# Biaxial strain in the (001) plane needed for a given band gap in BaSrZr2O6 (Amm2)

Which biaxial strain in the (001) plane gives BaSrZr2O6 (Amm2) a band gap of 4.797 eV, within 0.030 eV? Runs with HSE06@PBE in GPAW 26.7.0 settle it. Structures had been relaxed with PBEsol before these calculations. Calculations can be done at 0, +1.5, +3 and +4.5 % and at no other setting.

Starting at 0 % gives 5.147 eV. Starting at the extreme setting left a value that is too high. Every remaining setting lies on one side. The next run uses +3 % and gives 4.781 eV. This meets the target of 4.797 eV within the tolerance, and the search ends after two runs. Interpolation puts the exact value of 4.797 eV at about +2.87 %.